At what biaxial strain in the (001) plane does the in-plane stress of BaSrZr2O6 (P4/mmm) reach −3.2 GPa, within 0.7 GPa? Calculations with rigid-ion Morse in LAMMPS 22 Jul 2025 answer this. Runs are possible only at -1.5, -0.75, +0.75 and +1.5 %.

The first setting tried is +0.75 %. It yields 3.1 GPa.

Current value: too high. Because more stretching needs more tensile stress, we move to −1.5 %. Result: −7.3 GPa.

By a linear estimate, the target lies at about −0.61 %. The closest available setting is −0.75 %, and it gives −3.5 GPa.

Close enough to the target of −3.2 GPa. The search ends after three runs.